**On the biaxial strain in the (0001) plane required for a given minimum direct gap of In2O3 (R-3c)**

The aim is to find the biaxial strain in the (0001) plane at which the minimum direct gap of In2O3 (R-3c) equals 0.799 eV, within a tolerance of 0.008 eV. The calculations use WC in FLEUR. The geometries were not optimised in this step, having previously been relaxed with PBE. The set of settings at which calculations were possible is limited to -1, 0, +1 and +2 %.

The first calculation, at 0 %, gives 0.924 eV. As the value is too high and the direction of change is not yet known, a further calculation is performed at -1 %. It gives 0.965 eV. The previous step went in the wrong direction. The next run is therefore placed on the opposite side, at +2 %, and yields 0.804 eV. The target is thus reached within the tolerance, and the search ends here.